### Matching a wanted ionisation energy within films that contain oxygen

The 10 films that contain oxygen are searched for an ionisation energy of 4.84 eV, within 0.10 eV, by calculating one candidate at a time with PBE in CP2K 2026.2. All calculations use structures relaxed earlier with PBEsol.

The band gap of each candidate is known from earlier calculations:

```
candidate          crystal structure                     film  band gap (eV)
SrHfO3(001)                     Pnma                   11.5 Å            3.8
SrCa3O4(11-20)                  R-3m                    3.4 Å            2.3
TaAlO4(010)                     C2/c                   15.0 Å            3.1
NbAlO4(001)                     C2/m                    6.2 Å            3.7
Hf3SnO8(001)                    Immm                    6.8 Å            3.2
Ca4SbAsO(100)                   I4mm                    9.1 Å            0.4
Cu2O(111)                      Pn-3m                    7.3 Å            0.6
Zr5Si5Se4O16(001)                  –  13 Å, Se at the surface            0.4
CaAlInO4(11-20)                  R3m                    6.8 Å            2.1
BaCO3(100)                      C2/m                   13.5 Å            4.0
```

Earlier results for films that contain oxygen show that a larger band gap mostly goes with a higher ionisation energy. This guides the choice among the candidates.

The first candidate is NbAlO4(001), with an ionisation energy of 6.89 eV. Too high. Next is CaAlInO4(11-20), whose band gap is smaller at 2.1 eV, giving 5.13 eV. The result is too high, so Cu2O(111) follows, with a smaller band gap of 0.6 eV. It yields 4.88 eV. The value falls inside the tolerance, so the search stops with this crystal.